Using the unnamed code with PBEsol, runs at several values of the pressure are made until the lattice parameter a of Ni3Pd (Fm-3m) is within 0.0030 Å of 5.6681 Å. Runs are available only at the following settings: 0, 2.5, 5 and 7.5 GPa.

Starting at 0 GPa, the calculation gives 5.7101 Å. The value so far is too high. Since pressure usually shortens the lattice parameters, the next setting to try is 5 GPa, and it gives 5.6665 Å. That falls within the tolerance, which completes the search in two runs.